# Step by step: screening sheets that contain selenium for their minimum direct gap

Here we search 12 sheets that contain selenium for one with a minimum direct gap of 1.699 eV, with a tolerance of 0.060 eV. Each step is an r2SCAN+D3(BJ) calculation in GPAW for a single candidate.

The following table collects the mean nearest-neighbour distance of each candidate from earlier calculations.

```
candidate                            form  mean nearest-neighbour distance (Å)
GaSe        turned 180°, Se over a hollow                                2.446
Pt4Se7S                          2 layers                                2.470
SnSe2                            2 layers                                2.710
Ga2In2Se3S                   single layer                                2.509
Al2SeS                       single layer                                2.379
MoTeSe                           4 layers                                2.595
Hf2TeSeS2                        2 layers                                2.617
Ga2TeSe              parallel, Te over Se                                2.496
GaInSe2              parallel, Se over Se                                2.553
GaInSeS           turned 180°, Se over In                                2.491
HfTeSe            turned 180°, Se over Hf                                2.739
Ga3InSe4                         2 layers                                2.476
```

Earlier results for sheets that contain selenium show that those with a larger mean nearest-neighbour distance mostly have a smaller minimum direct gap. We can use this to guide our choice.

To begin, we take Hf2TeSeS2, which gives 0.394 eV. The result is below the target. Following the rule of thumb, we move to a smaller mean nearest-neighbour distance and choose GaSe (2.446 Å), which gives 2.094 eV. A linear estimate from the last two results suggests a mean nearest-neighbour distance of about 2.486 Å. Among the crystals still left, GaInSeS is nearest, at 2.491 Å. Its result is 1.748 eV. This crystal matches the target closely enough, and the search is complete.